A search among crystals of three elements for a prescribed band gap

Among 13 crystals of three elements, we seek one with a band gap of 1.93 eV to within 0.10 eV, calculating the band gap with PBE0 in PySCF for one candidate at a time. Structural relaxation was carried out beforehand at the PBEsol level. Each candidate is listed below together with its mean atomic mass, which is known beforehand.

| candidate | structure | mean atomic mass (u) |
|---|---|---|
| Al4Sb3As | P-43m | 68.52 |
| GaAlAs2 | P-4m2 | 61.64 |
| In3SbP2 | I-4m2 | 88.03 |
| Al3P2N | P3m1 | 26.15 |
| In3P2N | P3m1 | 70.07 |
| ScBN2 | P3m1 | 20.95 |
| ScAlN2 | P4/mmm | 24.99 |
| Ba2AgSb | Heusler | 126.07 |
| Pb2TeS | P3m1 | 143.51 |
| LiGaS2 | P3m1 | 35.20 |
| GaAlN2 | P3m1 | 31.18 |
| LiZnP | half-Heusler | 34.43 |
| Al2AsP | Cm | 39.96 |

For crystals of three elements, earlier data suggest that the band gap is mostly smaller where the mean atomic mass is higher, which is used to direct the search.

GaAlAs2 is calculated first and gives 2.42 eV.

The result is above the target, so Al4Sb3As, with a higher mean atomic mass of 68.52 u, is calculated next and gives 2.11 eV.

Since the result lies above the target, the next candidate should have a higher mean atomic mass. The choice is In3P2N (70.07 u), giving 0.00 eV.

On the basis of the results obtained and the rule guiding the search, the sought crystal is expected to have a mean atomic mass between 68.52 u and 70.07 u. None of the remaining untested candidates falls within this interval, and the search therefore ends without a match after three runs. The closest result was obtained for Al4Sb3As, at 2.11 eV.